**Setting the transverse strain of SrSi2 (I4_1/amd) by varying the strain along [001] under uniaxial stress**

Calculations with PBEsol in VASP are used to find the strain along [001] under uniaxial stress at which SrSi2 (I4_1/amd) has a transverse strain of 0.6 %, to within 0.1 %. Calculations are available for -2.4, -1.2, +1.2 and +2.4 % only.

The search is started at +2.4 %, which gives -0.6 %. It is known that a crystal that is stretched in one direction usually shrinks across it. As the current value is too low, +1.2 % is run next and gives -0.3 %. A linear estimate from the last two runs places the target at about -2.4 %, so the nearest available setting, -2.4 %, is used. It gives 0.7 %. This is within the tolerance, and the search is ended.